I want to find which of 16 crystals of space group Imm2 has a lattice thermal conductivity at 300 K of 10.80 W/(m K), within 1.00 W/(m K). I calculate the lattice thermal conductivity at 300 K for one candidate at a time with PET-OMAD-S in UPET.

Earlier calculations give the following Debye temperatures for the candidates:

| candidate | elastic Debye temperature (K) |
|---|---|
| Al5Sb3As2 | 307.2 |
| ZnCd2S3 | 253.8 |
| Si9Sn | 460.5 |
| Al2InAs3 | 300.5 |
| Ga5SbAs4 | 298.2 |
| Si9Pb | 404.7 |
| Cd2HgSeS2 | 178.0 |
| ZnCdHgTe3 | 162.0 |
| Al5SbAs4 | 343.2 |
| ZnCdHgSe3 | 188.8 |
| AlIn2As3 | 258.4 |
| AlIn2Sb3 | 215.0 |
| MgCd2S3 | 237.6 |
| Cd2HgS3 | 191.3 |
| ZnCdHgS3 | 223.1 |
| Si9Ge | 522.1 |

Previous results for crystals of space group Imm2 link a higher Debye temperature with a higher lattice thermal conductivity at 300 K in most cases, and I choose the next candidate with that in mind. I started with Cd2HgS3 and got 2.36 W/(m K). That falls short, so I went to a higher Debye temperature with AlIn2As3 (258.4 K): 12.96 W/(m K). The last two results point, along a straight line, to a Debye temperature near 244.7 K. I ran MgCd2S3, whose Debye temperature is 237.6 K, and got 8.85 W/(m K). Below target. Next candidate: ZnCd2S3, Debye temperature 253.8 K, which is higher. It gives 11.74 W/(m K). That matches 10.80 W/(m K) within tolerance, so I have my crystal.